This part of the data set asks at which biaxial strain in the (0001) plane the mean nearest-neighbour distance of WMoN2 (P-6m2) reaches 2.1639 Å, within 0.0010 Å. The answer comes from calculations with PET-OMat-S in UPET 0.3.1. Within this data set, results can only be looked up at -2.4, -1.2, 0, +1.2 and +2.4 %.

A first run is made at 0 %. It gives 2.1705 Å. The value so far is too high. Since stretching a crystal usually moves its atoms apart, the next run uses -2.4 %, which gives 2.1584 Å. From a straight line through the last two points, the target lies at about -1.3 %. The run at -1.2 %, which is closest to that, gives 2.1640 Å. This is within the tolerance, and the search ends after three runs.

The following table gives each of these runs in turn, in the same order as they were carried out.

```
strain (%)  mean nearest-neighbour distance (Å)
0                                        2.1705
-2.4                                     2.1584
-1.2                                     2.1640
```